### Screening crystals of space group Fm-3m for a specified minimum direct gap

The target is a minimum direct gap of 8.278 eV, within 0.100 eV, among 8 crystals of space group Fm-3m. Calculations with GLLB-SC in GPAW 26.7.0 were done for one candidate at a time. Before these calculations, the structures were relaxed using a different method, PBEsol.

For each candidate, the known mean atomic mass is shown in the table below.

| candidate | mean atomic mass (u) |
|---|---|
| Cs2CuBiCl6 | 75.10 |
| Cs2AgSbBr6 | 97.49 |
| Cs2AgSbF6 | 60.94 |
| Cs2AgSbCl6 | 70.81 |
| Cs2LiIrC6N6 | 38.82 |
| Rb2TlSbCl6 | 70.98 |
| Cs2AgAsBr6 | 92.80 |
| Cs2AgBiBr6 | 106.21 |

Earlier results for crystals of space group Fm-3m show that those with a higher mean atomic mass mostly have a smaller minimum direct gap, and this was used to guide the choice of candidates.

The search started with Cs2AgAsBr6, giving a minimum direct gap of 2.492 eV. The result falls short of the target, so Cs2LiIrC6N6 was chosen for its lower mean atomic mass (38.82 u). It gives 8.281 eV. This is within the tolerance, so this crystal is the one that was being looked for.